**A target energy above the bulk among sheets that contain selenium**

Which of 13 sheets that contain selenium has an energy above the bulk of 0.33 J/m², within 0.01 J/m²? Candidates are calculated one at a time with PBE+D3 in CP2K 2026.2.

The table below collects the mean nearest-neighbour distance of each candidate, known from previous calculations.

```
candidate,form,mean nearest-neighbour distance (Å)
BiSbTe2Se,2 layers,3.02
In2SeS,single layer,2.61
Sb4Te3Se2S,single layer,2.92
Sb2Se3,2 layers,2.86
Bi3Se4,2 layers,2.93
GaSe,single layer,2.46
Bi2Se2S,2 layers,2.90
SnSeS,3 layers,2.67
GaInTeSe,2 layers,2.65
Sn2Se3S,3 layers,2.70
InSe,single layer,2.68
Sn4SeS7,single layer,2.62
GaInSe2,2 layers,2.59
```

Previous data on sheets that contain selenium link a larger mean nearest-neighbour distance to a higher energy above the bulk in most cases, and that steers which candidate comes next. The search starts with GaSe, whose energy above the bulk comes out at 0.30 J/m². Below target, so the next pick is In2SeS, whose mean nearest-neighbour distance, 2.61 Å, is larger. Result: 0.29 J/m². Against expectation, In2SeS lands further from the target. Clearly mean nearest-neighbour distance is not the only factor, and the search continues. With the value too low, Sb2Se3 comes next for its larger mean nearest-neighbour distance of 2.86 Å, and it gives 0.36 J/m². A linear estimate from the last two results places the target near a mean nearest-neighbour distance of 2.75 Å. The closest remaining candidate is Sn2Se3S (2.70 Å), which gives 0.35 J/m². With the value too high, Sn4SeS7 comes next for its smaller mean nearest-neighbour distance of 2.62 Å, and it gives 0.31 J/m². The two most recent results, joined by a straight line, point to a mean nearest-neighbour distance of roughly 2.66 Å. SnSeS, with 2.67 Å, is the nearest remaining candidate, and its calculation gave 0.32 J/m². This is the crystal we were looking for, so the search stops here.